**Locating a target mean nearest-neighbour distance for HfTiS2O2 (Cmmm) by scanning the pressure**

At which pressure does HfTiS2O2 (Cmmm) attain a mean nearest-neighbour distance of 2.21 Å, within 0.01 Å? PBE+U calculations in VASP 6.6.1 address this. We considered exclusively the values 0, 4, 8, 12 and 16 GPa.

We start at 12 GPa and obtain 2.14 Å. At this stage the result is too low. It is known that pressure usually brings the atoms closer together. The search therefore moves to 4 GPa, which yields 2.18 Å. The linear estimate from the last two runs is about −2.0 GPa. At 0 GPa, nearest to it, the result is 2.20 Å. This lies within the tolerance of the target, so the search ends after three runs.